## Pressure and the lattice parameter a of YNbO4 (P-4m2): locating a target value

Find the pressure for which the lattice parameter a of YNbO4 (P-4m2) equals 3.559 Å, within 0.001 Å. The calculations use PET-MAD-S 1.6 and run in UPET. Only the following settings can be computed: 0, 2, 4 and 6 GPa.

The first setting is 0 GPa. The value there is 3.569 Å. The value so far is too high. We know that pressure usually shortens the lattice parameters. So the next setting is 2 GPa, on the side this points to. It gives 3.559 Å. This value is close enough to the target of 3.559 Å. The search stops here.